Finding the right pressure for a target product of resistivity and mean free path in MgAg (CsCl type)

For MgAg (CsCl type), I searched for the pressure that sets its product of resistivity and mean free path to 8.565 ×10⁻¹⁶ Ω m², within 0.030 ×10⁻¹⁶ Ω m², using PBEsol in GPAW 26.7.0. I could only run the calculations at 0, 4, 8 and 12 GPa, so the answer has to come from those settings.

I started at 0 GPa and got 9.123 ×10⁻¹⁶ Ω m². At the edge of the available range, the first setting gives a value above the target. The search is thus restricted to one side. Setting 8 GPa is tried next and yields 8.785 ×10⁻¹⁶ Ω m².

Drawing a straight line through the last two results, I expect the target near 13.2 GPa. I ran the closest available setting, 12 GPa, and got 8.547 ×10⁻¹⁶ Ω m². Since this is within the tolerance, there was no need for another run.